### Finding the pressure that gives MgZn2SnO4 (P-42m) a chosen minimum optical phonon frequency

In this part I wanted to find out at which pressure the minimum optical phonon frequency of MgZn2SnO4 (P-42m) reaches 73 cm⁻¹, within 2 cm⁻¹. To answer this I ran calculations with PBE in VASP. Runs were possible only at 0, 4, 8 and 12 GPa, so I had to choose from these values.

At 0 GPa, where I began, the value came out as 104 cm⁻¹. Since I had started at one end of the range and the result was too high, I could only move in one direction. I chose 8 GPa next, and it gave 88 cm⁻¹.

A linear estimate from the last two runs put the target at about 15.5 GPa. I could not use that value exactly, so I ran 12 GPa instead and obtained 73 cm⁻¹. Since this lies within the tolerance, I took it as the final result and stopped.